Among 13 crystals that contain beryllium, one with a band gap of 3.107 eV (within 0.300 eV) is sought. Candidates are calculated one after the other with revTPSS in VASP. The structures used were not relaxed with the present method but had been relaxed earlier with PBEsol.

The known values of mean atomic mass for all candidates are given in the following table.

| candidate | mean atomic mass (u) |
|---|---|
| ZnBe3Se4 (P3m1) | 51.0 |
| KBe2BO3F2 (R-3c) | 17.1 |
| KBe2BO3F2 (R32) | 17.1 |
| ZnBeS2 (P6_3mc) | 34.6 |
| Be5CdSb4 (P-42m) | 64.5 |
| Ta2Be (I4/mcm) | 123.6 |
| VBe12 (I4/mmm) | 12.2 |
| LaYBe2O5 (Cc) | 36.2 |
| ZrBeSi (P6_3/mmc) | 42.8 |
| BeO (wurtzite) | 12.5 |
| La2YScBe4O10 (P1) | 33.8 |
| ZnBe3Cd2Te3Se3 (P31m) | 78.1 |
| LaScBe2O5 (Cc) | 31.3 |

The choice was guided by a trend seen in earlier results for crystals that contain beryllium: a higher mean atomic mass mostly comes with a smaller band gap.

For La2YScBe4O10, taken as the first candidate, 4.420 eV is obtained. As the result is above the target, ZnBe3Se4 was chosen next for its higher mean atomic mass (51.0 u). This gives 2.665 eV. From a straight line through the two most recent results, a mean atomic mass of about 46.7 u is expected to meet the target. ZrBeSi, with 42.8 u, is nearest among those left and yields 0.000 eV. Against expectation from mean atomic mass, the result for ZrBeSi is further off. Thus mean atomic mass is not all that counts, and the search proceeds. As the result is below the target, ZnBeS2 was chosen next for its lower mean atomic mass (34.6 u). This gives 2.913 eV. This is therefore the crystal that was being looked for, with the target of 3.107 eV met within tolerance.